Which of the crystals that contain arsenic has the wanted elastic constant C44

This section searches 14 crystals that contain arsenic for an elastic constant C44 of 42 GPa, with a tolerance of 3 GPa. The calculations use MACE-MPA-0 in MACE and proceed candidate by candidate.

Earlier calculations give the volume per atom of every candidate. These values are collected in the following table.

```
candidate,structure,volume per atom (Å³)
AlB3As2N2,P3m1,11.414
GaB2As2P,P3m1,15.878
Al2SbAs,R3m,26.351
ZrZn4As2P2,P4/mmm,20.245
Al3Ga3AsP5,P3m1,21.335
Al4As3P,I-42m,22.661
GaIn2As3,P3m1,27.831
Al2In3As2P3,R3m,25.188
Mg3Cu3As4,P-43m,20.274
VWAs2,P-3m1,15.520
Ga2AsP,P-4m2,22.203
MgHgPb2As4,I-4,30.441
Ga5As2P2N,R3m,20.057
Zr2Ru2AsP,P-6,16.024
```

Among crystals that contain arsenic, a larger volume per atom has in earlier results mostly gone together with a lower elastic constant C44. The search draws on this tendency.

1. The first candidate is ZrZn4As2P2. Its elastic constant C44 comes out as 22 GPa.
2. The value lies below the target. A smaller volume per atom is called for, and GaB2As2P, at 15.878 Å³, gives 42 GPa.

The tolerance is satisfied. The search ends with this crystal.